For Ge2As2Te5 (P-3m1), the aim was to find the pressure at which the volume per atom reaches 26.985 Å³, to within 0.050 Å³. The calculations were made with rev-vdW-DF2 in VASP. Please keep in mind that the runs are restricted to 0, 0.5, 1 and 2 GPa.

I began at 2 GPa, which gave 26.509 Å³.

It is known that pressure lowers the volume per atom. As the value was too low, the next run used 1 GPa, and the result was 26.994 Å³.

With this result the target is met within the tolerance, after two runs.

If one interpolates between the runs, a value of exactly 26.985 Å³ corresponds to about 1.019 GPa.